Calculations with MACE-MPA-0 in MACE are used to find out at which strain along [001] under uniaxial stress the density of MnFeNi6 (P4/mmm) equals 8.398 g/cm³, within 0.006 g/cm³. Only the following settings are available for runs: 0, +1.2, +2.4 and +3.6 %.

The run at 0 % comes first and gives 8.511 g/cm³.

At this stage the value is too high. Physics helps with the next step: stretching a crystal usually lowers its density. We therefore choose +1.2 %, which gives 8.475 g/cm³.

Drawing a straight line through the last two results, we expect the target near +3.8 %. We run at +3.6 %, the closest setting available, and obtain 8.395 g/cm³.

That is within the tolerance, and the search is complete.